**Mean nearest-neighbour distance across a set of crystals that contain indium**

Using PET-OMat-S in UPET 0.3.1, the mean nearest-neighbour distance of 15 crystals that contain indium is calculated one candidate at a time until one lies within 0.03 Å of 2.47 Å. Each candidate's mean atomic mass is known beforehand and is given here.

| candidate | structure | mean atomic mass (u) |
|---|---|---|
| AlInFe4B4 | Cmmm | 40.8 |
| In2TeS2 | C2 | 84.3 |
| In4SbP3 | Cm | 84.2 |
| YScIn2N4 | P3m1 | 52.4 |
| AlGaInN3 | P6_3mc | 42.3 |
| Ga2InAs2P | P3m1 | 72.5 |
| InSb | Pmmn | 118.3 |
| Zr3InCN3 | P4/mmm | 55.3 |
| Sc2Ga3InN6 | P31m | 41.5 |
| AlGaIn2Se4 | I222 | 80.3 |
| AlInCdTe2S2 | C2 | 81.9 |
| Y6ScInN8 | P2/m | 50.3 |
| In6As3P2N | P3m1 | 82.5 |
| Ga2InN3 | Cmc2_1 | 49.4 |
| GaIn6As2P5 | I4mm | 76.0 |

The choice is guided by earlier results for crystals that contain indium, in which a higher mean atomic mass mostly coincides with a larger mean nearest-neighbour distance.

The search begins with In4SbP3. Its mean nearest-neighbour distance is 2.61 Å. Being above the target, this calls for a lower mean atomic mass. GaIn6As2P5, at 76.0 u, gives 2.64 Å. Contrary to the rule of thumb, GaIn6As2P5 lies further from the target. The mean atomic mass alone does not decide the result, and the search goes on. Being above the target, this calls for a lower mean atomic mass. Ga2InAs2P, at 72.5 u, gives 2.49 Å. With a result inside the tolerance, this is the crystal sought, found after three runs.